I looked for a density of 8.81 g/cm³, within 0.20 g/cm³, among 10 crystals of space group I4_1md. Each candidate was calculated in turn, using PBEsol in Quantum ESPRESSO 7.5. For guidance I used the mean atomic mass, which is known for all of them:

\begin{tabular}{lr}
\hline
candidate & mean atomic mass (u) \\
\hline
MoAs & 85.44 \\
GaIrO4 & 54.32 \\
WAs & 129.38 \\
MgZnF4 & 27.61 \\
PdF4 & 36.48 \\
HfNbCN & 74.35 \\
ZrNbCN & 52.54 \\
TiNbCN & 41.70 \\
ScTaO4 & 48.32 \\
NbCrO4 & 34.82 \\
\hline
\end{tabular}

Earlier results for crystals of space group I4_1md show that those with a higher mean atomic mass mostly have a higher density. I used that to pick the next candidate.

1. TiNbCN came first, with a result of 6.78 g/cm³.
2. That is too low, so I picked a crystal with a higher mean atomic mass: ZrNbCN, at 52.54 u. It gave 7.61 g/cm³.
3. A straight line through the last two results puts the target at a mean atomic mass of about 68.21 u. Of those left, HfNbCN comes nearest, at 74.35 u. It gave 10.95 g/cm³.
4. The last two results, on a straight line, call for a mean atomic mass near 60.38 u. Among the remaining crystals, GaIrO4 is closest with 54.32 u. Its result was 8.76 g/cm³.

This one fits, so I stopped here.